Among 12 crystals that contain aluminium, we look for an effective electron mass of 0.28 mₑ within 0.02 mₑ, running r2SCAN+D3(BJ)-ATM calculations in the unnamed plane-wave code for one candidate at a time. The table shows the band gap of every candidate, taken from earlier calculations.

| candidate | band gap (eV) |
|---|---|
| Ba2AlSbO6 (P4/mmm) | 1.058 |
| AlB3N4 (Imm2) | 2.996 |
| Li3Al2GaO6 (C2/m) | 6.238 |
| Sc2AlGaN4 (Cm) | 1.401 |
| AlI3O9 (P6_3) | 3.988 |
| AlCl3 (C2/m) | 5.860 |
| YAlGaN3 (Cc) | 2.731 |
| SrAlGaSe4 (P4/nbm) | 2.283 |
| Al2SiGeO7 (Cm) | 4.596 |
| ZnAlNO (Pca2_1) | 2.776 |
| AlInCdO4 (R3m) | 1.582 |
| Al3CuP2Se2 (P-4m2) | 1.186 |

For crystals that contain aluminium, earlier results show that the effective electron mass mostly rises with the band gap, with a larger band gap giving a larger effective electron mass. This steers the search.

The search begins with ZnAlNO. Its effective electron mass is 0.31 mₑ.

The last value lies above the target, so the next candidate needs a smaller band gap. We choose YAlGaN3 (2.731 eV), which gives 0.62 mₑ.

This time the rule of thumb fails: YAlGaN3 moves the result away from the target. We keep in mind that band gap is not all that counts and go on. We are above the target and move to a smaller band gap: Ba2AlSbO6, at 1.058 eV, yields 0.30 mₑ.

This crystal is the one the search looks for, so it ends here.